Aim: find the thickness of a film with (100) faces at which RbLiSe (P4/nmm) has an electron affinity of 1.571 eV, within 0.010 eV, using HSE06 in VASP 6.6.1. Structures come from an earlier relaxation with PBEsol. Calculations can be done at 6.8, 11.4, 16 and 20.5 Å and at no other settings.

A first run at 11.4 Å yields 1.659 eV. Too high. One run gives no direction, so the second is at 16 Å, giving 1.573 eV. This meets the target of 1.571 eV within tolerance, and no further runs are needed.